The aim is the biaxial strain in the (0001) plane that brings the minimum direct gap of Sc3GaO6 (R3) to 4.09 eV, within 0.02 eV. Calculations with PBEsol in VASP 6.6.1 answer this. Calculations are available only at -2, -1, 0, +1 and +2 %.

We start at -2 %, which gives 4.47 eV. With the first run at an end of the range and its value too high, the remaining candidates all lie on one side. 0 % comes next and yields 4.39 eV. The step was in the right direction but too short. Going further, to +1 %, gives 4.32 eV. Right direction, but not far enough. The next run, at +2 %, gives 4.10 eV. This lies within tolerance, so the search stops after four runs.

For reference, the complete sequence of runs is tabulated below.

| strain (%) | minimum direct gap (eV) |
|---|---|
| -2 | 4.47 |
| 0 | 4.39 |
| 1 | 4.32 |
| 2 | 4.10 |